Calculations with PBEsol in VASP 6.6.1, one candidate at a time, are used to find which of 10 crystals that contain lithium has a volume per atom of 41.39 Å³, within 1.00 Å³.

To guide the search, we use the mean atomic mass of each candidate, which is already available:

| candidate | mean atomic mass (u) |
|---|---|
| Li3La2YO6 (C2/m) | 40.30 |
| Li4Si2PN3 (Amm2) | 15.69 |
| LiPb (P4/mmm) | 107.07 |
| Cs4LiV2AgO8 (Cm) | 54.77 |
| CsLiBr2 (P4/mmm) | 74.91 |
| Rb2LiTe3 (Cmcm) | 93.45 |
| Li2H4BrClO2 (P2_1/m) | 16.53 |
| LiTa2AgO6 (R32) | 57.27 |
| LiAlAg2 (Heusler) | 62.42 |
| LiTiV2O6 (Cm) | 25.27 |

Earlier calculations on crystals that contain lithium show that the volume per atom mostly increases with the mean atomic mass. This rule, which we apply only to crystals that contain lithium, guides the choice. Starting with LiAlAg2, we find a volume per atom of 15.17 Å³. This is too low, so we turn to a crystal with a higher mean atomic mass: Rb2LiTe3, with 93.45 u. It gives 41.06 Å³. Since this crystal meets the target, the search is finished after two runs.